Looking through crystals that contain oxygen for a given mean nearest-neighbour distance

This section describes a search among 10 crystals that contain oxygen for a mean nearest-neighbour distance of 2.218 Å, allowing 0.020 Å. Candidates are calculated one at a time with PBE in VASP. The known values of the mean atomic mass for all candidates are collected in the table below.

```
candidate,structure,mean atomic mass (u)
ScAlO3,P3m1,23.99
Ni2TeO,P2_1/m,65.25
LaScRu2O6,R3,48.20
GaAgO2,P6_3/mmc,52.40
ZrNbPb2O6,P4/mmm,69.45
CaFeSO,Pmmm,36.00
BaCaTi2O6,Pmm2,36.91
ZnSeO4,Pnma,34.72
Mg3P2O8,P2_1/c,20.22
Ta3SnO6,P6_3/mcm,75.76
```

Among crystals that contain oxygen, a higher mean atomic mass mostly goes with a larger mean nearest-neighbour distance, as earlier results show. This tells us which candidates to try first.

1. For BaCaTi2O6, the first candidate, the calculation yields 2.018 Å.
2. To raise the value, the next candidate is GaAgO2, with a higher mean atomic mass, namely 52.40 u. Its result is 2.049 Å.
3. Too low. Following the rule of thumb, we move to a higher mean atomic mass and calculate ZrNbPb2O6 (69.45 u), which gives 2.223 Å.

With this value inside the tolerance, the search is complete after three runs, and this crystal is the one sought.